Search among crystals of space group I-4m2 for a target mean nearest-neighbour distance

Which of 10 crystals of space group I-4m2 has a mean nearest-neighbour distance of 2.9531 Å, within 0.0100 Å? The mean nearest-neighbour distance is calculated one candidate at a time with PET-OMAD-S in UPET.

We already have the mean atomic mass for every candidate, as follows.

\begin{tabular}{lr}
\hline
candidate & mean atomic mass (u) \\
\hline
Sc2SeS2 & 47 \\
InCuAg2 & 99 \\
GeSb2Te4 & 118 \\
ScGeSbS4 & 53 \\
AlGa4Sb5 & 91 \\
ZrTiSe4 & 76 \\
Ga3In2SbAs4 & 86 \\
Cd4HgSeS4 & 86 \\
AlGa2As3 & 65 \\
ScSnSe2I & 90 \\
\hline
\end{tabular}

Earlier results for crystals of space group I-4m2 show that those with a higher mean atomic mass mostly have a larger mean nearest-neighbour distance. This guides the choice.

We start with AlGa4Sb5, which gives 2.6483 Å.

Too low. Next is GeSb2Te4, whose mean atomic mass is higher at 118 u. The result is 2.9588 Å.

This crystal is the one that was looked for.